# Finding a crystal with a chosen density among crystals of space group Pmn2_1 that contain silicon

This section searches 11 crystals of space group Pmn2_1 that contain silicon for a density of 8.81 g/cm³ within 0.20 g/cm³. Each candidate is calculated in turn with r2SCAN in the unnamed plane-wave code. We start from the known mean atomic mass of the candidates, listed below.

```
candidate	mean atomic mass (u)
ZrNiSi2	51.5
ZnCu2SiS4	43.6
SiGe3	61.5
ZrTiSi2	48.8
CoAuSi2	78.0
Ti2NiPtSi2	67.6
TiNiSi2	40.7
NiRuSi2	54.0
HfPtSi2	107.4
NiIrSi2	76.8
HfNiSi2	73.3
```

The choice follows a trend from earlier results for crystals of space group Pmn2_1 that contain silicon: where the mean atomic mass is higher, the density is mostly higher as well.

We begin with ZrTiSi2, which gives 5.00 g/cm³. The value falls short of the target, so we move to CoAuSi2, whose mean atomic mass of 78.0 u is higher. It gives 9.25 g/cm³. Drawing a straight line through the two latest results, we expect the target at a mean atomic mass of about 75.0 u. We take HfNiSi2, at 73.3 u the closest left, and obtain 8.75 g/cm³. This crystal meets the target of 8.81 g/cm³, and the search stops.